Out of 10 crystals that contain nitrogen, one with a density of 5.015 g/cm³ is wanted, within 0.200 g/cm³. The density of each candidate is calculated separately, with SevenNet-0 in SevenNet.

Below is a table of the candidates and their known mean atomic mass.

```json
[
  {"candidate": "Zr3HfN4 (Cmmm)", "mean atomic mass (u)": 63.52},
  {"candidate": "MgSiN2 (R-3m)", "mean atomic mass (u)": 20.10},
  {"candidate": "YSc2In2N5 (Cm)", "mean atomic mass (u)": 47.85},
  {"candidate": "Zr3HfN4 (P4/mmm)", "mean atomic mass (u)": 63.52},
  {"candidate": "MgSiN2 (Pna2_1)", "mean atomic mass (u)": 20.10},
  {"candidate": "NbV2N3 (P-6)", "mean atomic mass (u)": 39.47},
  {"candidate": "TiHgN2 (P3m1)", "mean atomic mass (u)": 69.12},
  {"candidate": "ScAlGaInN4 (P2/m)", "mean atomic mass (u)": 39.06},
  {"candidate": "Sc6GaInN8 (C2/m)", "mean atomic mass (u)": 35.40},
  {"candidate": "ZrHf6MoN4 (Imm2)", "mean atomic mass (u)": 109.51}
]
```

The selection is guided by a trend seen in earlier results for crystals that contain nitrogen: a higher mean atomic mass mostly comes with a higher density.

We start with Zr3HfN4 (P4/mmm), which gives 8.684 g/cm³. This is too high, so the next candidate has a lower mean atomic mass: MgSiN2 (R-3m), whose mean atomic mass is 20.10 u. It gives 3.869 g/cm³. A linear estimate puts the target at a mean atomic mass of about 30.43 u. Of the remaining crystals, Sc6GaInN8 comes closest with 35.40 u, and its calculation gives 5.116 g/cm³. That value is close enough to 5.015 g/cm³, so this crystal is the one sought, found after three runs.